**Screening crystals that contain tantalum by Debye temperature**

Among 11 crystals that contain tantalum, which one has a Debye temperature of 545 K (within 10 K)? We compute candidates singly with PET-OMat-S in UPET.

The table below lists the volume per atom for each candidate, taken from earlier calculations.

| candidate | structure | volume per atom (Å³) |
|---|---|---|
| TaNbN2 | Imm2 | 11.0 |
| TaW6Mo | R-3m | 16.3 |
| Ta2NiO6 | Cmmm | 11.7 |
| TiTaNbMo3 | Cmm2 | 16.6 |
| Ta5NbN6 | Cm | 11.6 |
| Ta2W2Si7Ge | Imm2 | 14.4 |
| TaVMoP3 | P3m1 | 14.6 |
| Ta3NbW2C6 | P-62m | 11.2 |
| Li2TaAsO6 | R3 | 9.8 |
| TiTaSi2 | R-3m | 16.8 |
| Zr3Ta3NiGe2 | P-62m | 18.1 |

Among crystals that contain tantalum, a larger volume per atom mostly goes with a lower Debye temperature, according to earlier results. This guides our choice of candidates.

The first candidate is Ta2NiO6, and its Debye temperature comes out as 463 K.

Since the value is too low, we choose Li2TaAsO6, with a smaller volume per atom of 9.8 Å³, and obtain 671 K.

A linear estimate from the last two results suggests a volume per atom of roughly 11.0 Å³. The closest remaining candidate is TaNbN2 (11.0 Å³), which yields 644 K.

Too high, so we turn to a larger volume per atom and pick Ta5NbN6 (11.6 Å³). The result is 545 K.

This meets the target 545 K, so this crystal is the one we look for. The search ends after four runs.